## Search among crystals that contain cadmium for a target minimum direct gap

Among 14 crystals that contain cadmium, a minimum direct gap of 0.91 eV, within 0.10 eV, is sought. Each candidate is calculated in turn with PBE in SIESTA. Before these calculations, each structure was relaxed with PBEsol. For all candidates the mean atomic mass is known and listed below.

```
candidate          mean atomic mass (u)
Cd8Te3Se5 (P3m1)                 104.81
CdSO4 (Pmn2_1)                    34.74
ZnGa4CdO8 (F-43m)                 41.76
BaCdBiF (P4/nmm)                 119.43
CsLaCdN2 (Cmc2_1)                 82.45
ScInCd3O6 (R3m)                   53.91
Zn2Cd2Te3S (Pm)                   96.30
Cd2SnO4 (spinel)                  58.22
CdAs2O6 (P-31m)                   39.81
Zn2CdHgS4 (Cm)                    71.50
Zn4CdO5 (Cm)                      45.39
CdSe2 (Pa-3)                      90.12
Sc2Zn2CdO6 (R3m)                  39.01
ZnCdC4S4N4 (I-4)                  29.29
```

Among crystals that contain cadmium, those with a higher mean atomic mass have mostly had a smaller minimum direct gap in earlier results, and the search uses this.

CdAs2O6 is calculated first and gives 2.40 eV. Too high. Next is a crystal with a higher mean atomic mass: Zn2CdHgS4, at 71.50 u. It gives 1.14 eV. Drawing a straight line through the two most recent results points to a mean atomic mass of roughly 77.28 u. Among the candidates left, CsLaCdN2 lies closest, at 82.45 u, and its calculation returned 1.06 eV. The last two results, joined by a straight line, suggest a mean atomic mass of about 102.98 u. The nearest candidate still available is Cd8Te3Se5 at 104.81 u. It gives 0.26 eV. Following a linear estimate, the target should lie at a mean atomic mass of about 86.64 u. No remaining crystal is closer to this than CdSe2, at 90.12 u. Its result is 0.95 eV. This meets the target within the tolerance, so the search ends here with this crystal.